At which biaxial strain in the (0001) plane does the volume per atom of Al3InO6 (R3) reach 9.14 Å³, to within 0.03 Å³? Calculations with PBEsol+D3(BJ) in SIESTA 5.4.2 answer the question. The available runs cover -2, -1, 0, +1 and +2 % and nothing in between.

We start at 0 % and obtain 9.39 Å³. So far the result is too high, and stretching a crystal usually gives it more volume. That points the search toward -1 %, where the value becomes 9.27 Å³. Treating the change between the last two runs as linear, we expect the target near -2.1 %. The run at -2 %, the nearest available, gives 9.14 Å³. The value meets the target of 9.14 Å³ within the tolerance. The search is complete after three runs.